**Mean nearest-neighbour distance of NaLaTi2O6 (P4/mmm) as a function of pressure**

Runs with r2SCAN in VASP are used to find the pressure at which NaLaTi2O6 (P4/mmm) reaches a mean nearest-neighbour distance of 2.058 Å. A deviation of up to 0.002 Å is accepted. The settings available for runs are 0, 2.5, 5, 7.5 and 10 GPa, and no others.

At 10 GPa, the first run yields 2.052 Å. So far the result is too low. Since pressure usually brings the atoms closer together, the next run uses 7.5 GPa. The result is 2.059 Å. The result lies within the tolerance. No further runs are needed. By interpolation, the value would be exactly 2.058 Å at about 7.86 GPa.